# Finding a target effective electron mass among crystals that contain nitrogen

The goal here is to find, among 11 crystals that contain nitrogen, one with an effective electron mass of 0.253 mₑ, within 0.020 mₑ. Candidates were calculated one after another with mBJ in VASP. Be aware that the structures were not relaxed with the same method. The relaxation was done earlier with PBE.

Previous calculations already provide the band gap for all candidates. They are collected in the table.

| candidate | structure | band gap (eV) |
|---|---|---|
| YInN2 | R-3m | 2.544 |
| YGa2BN4 | Pm | 2.136 |
| ScAl2GaN4 | Pm | 4.229 |
| ZrGe2N4 | R3m | 1.760 |
| Al7GaN8 | P3m1 | 4.378 |
| YGaInN3 | I4mm | 1.036 |
| Mg2SiGeN4 | Pc | 4.534 |
| Sc2GaIn2N5 | R3m | 2.630 |
| SiGe3N4O2 | P1 | 4.773 |
| YScN2 | P3m1 | 2.217 |
| ScAlGaN3 | Cmcm | 2.789 |

Among crystals that contain nitrogen, a larger band gap has mostly gone with a larger effective electron mass in earlier results, and the search uses this.

Starting with Al7GaN8, the calculated effective electron mass is 0.371 mₑ. Since the value is too high, the next candidate should have a smaller band gap. That is ScAlGaN3, at 2.789 eV, and it yields 0.762 mₑ. With ScAlGaN3 the value went the wrong way, contrary to the rule of thumb. Clearly the band gap does not decide everything, and the search goes on. Since the value is too high, the next candidate should have a smaller band gap. That is YGaInN3, at 1.036 eV, and it yields 0.131 mₑ. Drawing a straight line through the two most recent results gives a band gap of roughly 1.375 eV. Among those left, ZrGe2N4 (1.760 eV) is nearest, and its result is 0.191 mₑ. A straight-line estimate through the last two results lands at a band gap of about 2.508 eV. Since YInN2, at 2.544 eV, is closest among the rest, it was run next and gave 0.244 mₑ. That matches the target of 0.253 mₑ, and the search ends with this crystal.